# Setting the volume per atom of SrHfO3 (Pnma) through the biaxial strain in the (001) plane

The aim here is to find the biaxial strain in the (001) plane at which SrHfO3 (Pnma) has a volume per atom of 14.485 Å³, within 0.030 Å³, using PET-OMat-S calculations in UPET. No intermediate settings are available, as runs are limited to 0, +1.2, +2.4 and +3.6 %.

We start at 0 %, which gives 13.862 Å³. At this point the result is too low. It is known that stretching a crystal usually gives it more volume, so the search moves to +2.4 %, obtaining 14.274 Å³. Drawing a straight line through the two most recent points suggests about +3.6 %. The closest setting that can be used is +3.6 %, yielding 14.483 Å³. The result is close enough to 14.485 Å³, and the search stops here after three runs.